Our question is at what share of F replaced by Cl the density of InHF2 (P4/mmm) reaches 3.313 g/cm³, allowing a tolerance of 0.030 g/cm³. To answer it, we run calculations with PBEsol in SIESTA. Only 0, 25, 50, 75 and 100 % are available as settings for the runs, and any answer must be chosen from among them.

We begin with a first run at 100 %, which gives 3.161 g/cm³. Since the first run sat at the edge of the available settings and its value was too low, all remaining candidates lie on one side. Of these, 50 % comes next, and it gives 3.508 g/cm³.

From a linear estimate based on the latest two runs, the target should be reached at about 78 %. We choose 75 % as the nearest setting and obtain 3.320 g/cm³. That result is close enough to the target, 3.313 g/cm³, and the search ends after three runs.